At which pressure does the lattice parameter a of ZnSnO2 (P2_1/m) come to 4.6284 Å, within 0.0050 Å? To answer this, MACE-MPA-0+D3(BJ) calculations are run in MACE at several settings. Runs are available only at the following settings: 0, 5, 10 and 15 GPa.

The starting point is 0 GPa, and the result there is 4.7025 Å.

A result that is too high can be corrected with a known relation, namely that pressure usually shortens the lattice parameters. Following it, the search continues at 5 GPa, which gives 4.6505 Å.

The change was in the right direction but too small. Moving further, to 10 GPa, gives 4.6272 Å.

This result is within the tolerance, so the search ends here.